Target: a density of states near the Fermi level of 0.316 states/eV per atom, within 0.020 states/eV per atom. Candidates: 15 crystals of space group I4/mmm. Method: vdW-DF-cx in SIESTA, one candidate per run. Before these calculations, all structures had been relaxed with PBEsol.

The mean atomic mass of every candidate is already known and is listed below.

```
candidate  mean atomic mass (u)
VPt3                     159.05
TiTa2N3                   75.30
Sr2IrO4                   61.64
Cr2Tl                    102.79
Al3Ag                     47.20
ZrCo2Si2                  53.05
Sr2RhO4                   48.88
Al3Cu                     36.12
Nb4CrN5                   49.37
Sr2CrO4                   41.60
Sr2RuO4                   48.62
LaGe2                     94.72
LaSi2                     65.03
NiIr2Si6                  67.96
LaRu2P2                   80.60
```

Earlier results for crystals of space group I4/mmm show that those with a higher mean atomic mass mostly have a higher density of states near the Fermi level. This guides the choice of candidates.

First, VPt3 is calculated. Result: 0.906 states/eV per atom.

Since the value is above the target, the search moves to a lower mean atomic mass. Sr2IrO4, at 61.64 u, yields 0.518 states/eV per atom.

The value is too high. The candidate Sr2CrO4 has a lower mean atomic mass, 41.60 u, and its result is 0.371 states/eV per atom.

Above target, so the next candidate is Al3Cu, with a lower mean atomic mass of 36.12 u. It gives 0.335 states/eV per atom.

This matches 0.316 states/eV per atom within the tolerance. The search ends here.